Task: find the share of Sn replaced by Pb at which the band gap of CsSnI3 (cubic perovskite) reaches 0.9 eV, within 0.1 eV. Each run calculates the band gap with PBEsol in VASP 6.6.1. The available settings are 0, 25, 50, 75 and 100 %. Runs at other settings are not possible.

At 50 %, the first calculation gives 0.6 eV.

To find the direction from a result that is too low, a second run is made at 0 %, giving 0.1 eV.

A straight line through the last two runs reaches the target at about 80 %. The nearest available setting, 75 %, gives 0.9 eV.

Result at 75 %: 0.9 eV. This meets the target, and the search ends after three runs.